The question is at which share of Os replaced by Co the transverse speed of sound of AlOs (CsCl type) reaches 3.4 km/s, within 0.1 km/s. I answered it with PET-OMAD-S calculations in UPET. The runs are limited to 0, 25, 50, 75 and 100 %.

The first run, at 100 %, gives 4.2 km/s. Since the first run already used a setting at the end of the range, there was nowhere to go but back. Its value had been too high. I moved to 50 %. That run gives 3.4 km/s. This one is within the tolerance. The search is finished.